We seek, among 11 crystals that contain hafnium, a crystal whose volume per atom is 11.12 Å³ to within 0.40 Å³. Each candidate is calculated in turn using BLYP+D3(BJ) in VASP.

The mean atomic mass is already known for each candidate:

<table>
<tr><th>candidate</th><th>structure</th><th>mean atomic mass (u)</th></tr>
<tr><td>HfH3</td><td>Cu3Au type</td><td>45.4</td></tr>
<tr><td>HfC</td><td>rock salt</td><td>95.3</td></tr>
<tr><td>HfB2</td><td>P6/mmm</td><td>66.7</td></tr>
<tr><td>HfSi2</td><td>Cmcm</td><td>78.2</td></tr>
<tr><td>Hf3Au</td><td>Cu3Au type</td><td>183.1</td></tr>
<tr><td>HfH3</td><td>I4/mmm</td><td>45.4</td></tr>
<tr><td>HfO2</td><td>P2_12_12</td><td>70.2</td></tr>
<tr><td>HfN</td><td>zinc blende</td><td>96.2</td></tr>
<tr><td>HfO2</td><td>fluorite</td><td>70.2</td></tr>
<tr><td>HfO2</td><td>P2_1/c</td><td>70.2</td></tr>
<tr><td>HfO2</td><td>rutile</td><td>70.2</td></tr>
</table>

For crystals that contain hafnium, earlier results indicate that the volume per atom is mostly larger where the mean atomic mass is higher. The choice of candidates follows this trend.

We begin with HfH3 (I4/mmm) and obtain 6.79 Å³. This is too low, so a crystal with a higher mean atomic mass is tried next: HfC, whose mean atomic mass is 95.3 u. It gives 12.36 Å³. Drawing a straight line through the last two points gives a target mean atomic mass of about 84.2 u. The candidate closest to this is HfSi2, with 78.2 u. It yields 15.94 Å³. Contrary to the expected trend, HfSi2 lies further from the target. The mean atomic mass alone does not decide the outcome, and we proceed. Since the value is too high, we picked HfB2, which has a lower mean atomic mass of 66.7 u. The result is 9.69 Å³. The result falls short of the target. We therefore choose HfO2 (P2_12_12), whose mean atomic mass is higher (70.2 u), and obtain 10.91 Å³. This crystal is the one sought, and the search ends.